## Single layers with a specified in-plane Young's modulus

Among 11 single layers, a crystal is sought whose in-plane Young's modulus is 16 N/m ± 3 N/m. Candidates are calculated one by one with vdW-DF-cx in SIESTA.

For each candidate, the mean nearest-neighbour distance is available from earlier calculations. The values are these:

| candidate | mean nearest-neighbour distance (Å) |
|---|---|
| ScSbTe2Se | 2.864 |
| Bi | 3.006 |
| P | 2.252 |
| As | 2.518 |
| MoTeS | 2.535 |
| CaI2 | 3.125 |
| PbI2 | 3.242 |
| GaTe | 2.577 |
| SnI2 | 3.196 |
| ReTeS | 2.524 |
| Sb | 2.862 |

Rule from earlier results, limited to single layers: a larger mean nearest-neighbour distance mostly goes with a lower in-plane Young's modulus. This rule guides the choice.

Calculation begins with GaTe, which gives 55 N/m.

Too high. Next: Bi, with a larger mean nearest-neighbour distance (3.006 Å). Result: 23 N/m.

From a straight line through the two latest results, the mean nearest-neighbour distance sought is about 3.100 Å, so CaI2, whose mean nearest-neighbour distance of 3.125 Å is nearest among those remaining, is calculated next. It gives 20 N/m.

The result exceeds the target. The next candidate has a larger mean nearest-neighbour distance: SnI2 (3.196 Å), giving 16 N/m.

The tolerance is met, and this crystal is the one looked for. The search took four runs.